Calculations with PBEsol in SIESTA were run for Sn (I4_1/amd) to find the share of Sn replaced by Pb giving a density of 8.130 g/cm³, within 0.200 g/cm³. The available settings were 0, 25, 50, 75 and 100 %, and no runs were made at other values.

We started at 50 %, which gave 9.127 g/cm³. Because the value was too high and one run could not tell the direction, the next run was placed at 100 %. It gave 10.854 g/cm³. Drawing a straight line through the last two results gave about 21 % for the target. The run at 25 %, the nearest possible setting, gave 8.175 g/cm³. That result was close enough to 8.130 g/cm³, so the search stopped after three runs.